The task is to find the biaxial strain in its plane at which CdI2 (single layer) has an ionisation energy of 6.48 eV. A deviation of 0.01 eV is allowed. Each run is a calculation with PBE, done in VASP 6.6.1. A calculation is possible at 0, +1, +2 and +4 %, but at no other setting.

The first setting is +2 %. The value there is 6.54 eV. We are too high, but one run cannot show the way. The next run is at 0 %. It gives 6.42 eV. A straight line through the last two runs reaches the target at about +1.0 %. The nearest setting available is +1 %. It gives 6.48 eV. The result lies within the tolerance. We are done after three runs.